At what strain along [0001] under uniaxial stress does the minimum direct gap of TeO3 (R-3c) reach 1.063 eV, within 0.020 eV? Calculations with LDA in GPAW 26.7.0 are used to answer this. Structural relaxation was done separately, with r2SCAN, before these calculations. The available settings are limited to -1.5, 0, +1.5 and +3 %.

We start at 0 %, which gives 1.276 eV. This exceeds the target. A second run at +3 % is needed to find the direction, and it gives 1.056 eV. The target value 1.063 eV is reached within the tolerance, which ends the search.